Which share of N replaced by As gives AlN (wurtzite) a shear modulus of 121 GPa within 4 GPa? Runs with PBEsol in VASP 6.6.1 answer this. Calculations can be run at 0, 16.7, 66.7, 83.3 and 100 % and at no other settings.

At 66.7 % the value is 50 GPa. The value is too low, and the direction is not yet known. A second run at 16.7 % gives 93 GPa. Still short of the target after a step the right way. At 0 %, further on, the result is 120 GPa. That matches 121 GPa within tolerance, and the search stops here, after three runs.